## Search among crystals that contain aluminium for a specified maximum zone-centre phonon frequency without LO shift

A maximum zone-centre phonon frequency without LO shift of 273.87 cm⁻¹, to within 20.00 cm⁻¹, is sought among 10 crystals that contain aluminium. One candidate at a time is calculated with MACE-MPA-0 in MACE.

The following table gives the mean atomic mass, already known, for every candidate.

```
candidate           mean atomic mass (u)
HfAlCN (R3m)                          58
AlIn2AuSb4 (P-4m2)                   118
LaLuAl2O6 (P-3m1)                     46
Al2SeO2 (I4/mmm)                      33
Ba2NbAlO6 (Fm-3m)                     49
AlGaS2 (I4/mcm)                       40
EuZn2AlPt (Imm2)                     101
LuAl2GaO6 (Cm)                        39
Y3Al2GaO9 (P-3m1)                     36
SrLaAlO4 (I4mm)                       45
```

In earlier results for crystals that contain aluminium, the mean atomic mass and the maximum zone-centre phonon frequency without LO shift mostly change in opposite directions: a higher mean atomic mass is accompanied by a lower maximum zone-centre phonon frequency without LO shift. The choice of candidates follows this trend.

The first candidate is LuAl2GaO6, and its maximum zone-centre phonon frequency without LO shift comes out as 775.75 cm⁻¹. Since the result is too high, a higher mean atomic mass is required. The candidate AlIn2AuSb4 (118 u) gives 274.33 cm⁻¹. The target, 273.87 cm⁻¹, is met by this crystal, which is therefore the one sought.